# Selecting one of the vanadium-doped crystals by its maximum gap near the Fermi level

The search covers 12 vanadium-doped crystals. The goal is a maximum gap near the Fermi level within 0.06 eV of 2.51 eV, computed with PBEsol in VASP 6.6.1 for one candidate after another.

From earlier calculations, the candidates have the following distances to the site's neighbours:

| candidate | crystal structure | defect | mean distance to neighbours (Å) |
|---|---|---|---|
| Si3N4 | P6_3/m | V-doped, cell of 28 atoms | 1.8445 |
| CaCdMo2O8 | I-4 | V-doped, cell of 24 atoms | 1.7298 |
| HfZn2GeO6 | R3 | V-doped, cell of 40 atoms | 1.9351 |
| Zr3GeO8 | I-42m | V-doped, cell of 24 atoms | 2.1079 |
| SiC | wurtzite | V-doped, cell of 36 atoms | 1.9604 |
| Ba2TiPbO6 | P4mm | V-doped, cell of 40 atoms | 1.8374 |
| ZrHf3O8 | Amm2 | V-doped, cell of 24 atoms | 1.8522 |
| Sr2TiO4 | I4/mmm | V-doped, cell of 35 atoms | 1.9171 |
| MgZnMo2O8 | P2 | V-doped, cell of 24 atoms | 1.7843 |
| SrTiO3 | cubic perovskite | V-doped, cell of 40 atoms | 1.9084 |
| SrHf2PbO6 | I-42m | V-doped, cell of 40 atoms | 1.9616 |
| ZrSeS2 | – | V-doped, sheet, cell of 32 atoms | 2.5584 |

In earlier results on vanadium-doped crystals, the maximum gap near the Fermi level was mostly smaller for those with a larger distance to the site's neighbours. This trend guides the choice.

The first calculation, for V-doped HfZn2GeO6, gives a maximum gap near the Fermi level of 1.96 eV.

The result lies below the target. A crystal with a smaller distance to the site's neighbours comes next, V-doped CaCdMo2O8 (1.7298 Å), and gives 2.48 eV.

The result meets the target, so this crystal ends the search.